Biaxial strain in the (0001) plane as a control on the mean nearest-neighbour distance of CrWN2 (P-6m2)

Goal: a mean nearest-neighbour distance of 2.0872 Å for CrWN2 (P-6m2), within 0.0010 Å, by choice of biaxial strain in the (0001) plane. The runs are done with PBEsol in VASP. The calculations can be set up for the following settings and no others: -1.5, -1, -0.5 and 0 %.

At 0 %, the first calculation yields 2.0896 Å. It is known that stretching a crystal usually moves its atoms apart. The value so far is too high, so the next run uses -0.5 %, with a result of 2.0842 Å. No available setting meets the target of 2.0872 Å. It lies between the results for the neighbouring settings -0.5 % and 0 %, but both miss the tolerance. The best of the two is 0 %, which gives 2.0896 Å. Linear interpolation places the target near -0.22 %.